Here the biaxial strain in the (0001) plane is varied until the calculated volume per atom of SrLiSn (P6_3/mmc) lies within 0.030 Å³ of 27.504 Å³. All runs use PBEsol in VASP 6.6.1. No runs can be made between the listed settings, which are 0, +0.5, +1 and +1.5 %.

The initial run is made at 0 % and returns 27.324 Å³. It is known that stretching a crystal usually gives it more volume. With the value so far too low, the workflow continues on the side this indicates and calculates +1 %, which yields 27.725 Å³.

A straight line through the last two runs reaches the target at about +0.45 %. The nearest available setting is +0.5 %, which gives 27.522 Å³. The result is within the tolerance, so the workflow accepts it and stops the search.